The question is which biaxial strain in the (001) plane brings the volume per atom of TaAlO4 (C2/m) to 11.43 Å³, within 0.03 Å³. It is answered with PBEsol in VASP 6.6.1. Values are available at -3.6, -2.4, -1.2 and 0 %. Other settings have no entries.

At 0 %, the first run gives 11.80 Å³. The last value was too high. It is known that stretching a crystal usually gives it more volume. The next run therefore uses -2.4 %, and the result is 11.41 Å³.

This is within the tolerance. The search ends here. Interpolating between the runs gives about -2.28 % for exactly 11.43 Å³.